For InP (zinc blende), the strain along [110] under uniaxial stress is varied until the volume per atom is 25.05 Å³ within 0.02 Å³. All runs use Vashishta in LAMMPS 22 Jul 2025. No settings other than -3, -2, -1 and 0 % are available for runs.

First run at 0 %: 25.26 Å³.

So far the result is too high, and because stretching a crystal usually gives it more volume, the search moves to -1 %: 25.16 Å³.

A straight line through the last two runs reaches the target at about -2.1 %. The nearest available setting, -2 %, gives 25.06 Å³.

The result is within the tolerance, and the search stops.